The aim of this search is an electron affinity of 1.076 eV within 0.100 eV among 8 films with (111) faces. The electron affinity of each candidate was calculated individually with HSE06@PBE in GPAW. The crystal structures had been relaxed with LDA before these calculations.

From earlier calculations, I have the following values of band gap for the candidates.

\begin{tabular}{lrrr}
\hline
candidate & crystal structure & film & band gap (eV) \\
\hline
Ag6SO2(111) & – & 8 Å, S at the surface & 2.1 \\
CaF2(111) & fluorite & 9.2 Å & 8.9 \\
Ag2O(111) & Pn-3m & 10.7 Å & 1.4 \\
Ag6SeO2(111) & – & 8 Å, Se at the surface & 2.0 \\
Cs2GeCl6(111) & Fm-3m & 17.1 Å & 3.5 \\
K2S(111) & antifluorite & 12.5 Å & 3.1 \\
Cs2TeCl6(111) & Fm-3m & 11.6 Å & 3.3 \\
K2Se(111) & antifluorite & 8.6 Å & 2.9 \\
\hline
\end{tabular}

To choose among the candidates, I relied on earlier results for films with (111) faces: in these, the electron affinity is mostly smaller where the band gap is larger.

The first candidate is Cs2GeCl6(111), whose electron affinity comes out as 4.010 eV. Since the result exceeds the target, the next candidate has a larger band gap. I took CaF2(111) (8.9 eV) and obtained 0.993 eV. That is within the tolerance of the target, and I stopped the search at this crystal.